For ZrO2 (fluorite), we look for the pressure that brings the lattice parameter a to 5.0732 Å, to within 0.0030 Å, using PBEsol calculations in SIESTA. For this, the options are 0, 3, 6 and 9 GPa, with nothing outside that list.

The search opens with a run at 3 GPa. The result is 5.0562 Å. The value so far is too low. Since pressure usually shortens the lattice parameters, the next run uses 0 GPa, which gives 5.0751 Å. This result is within tolerance, and the search is done.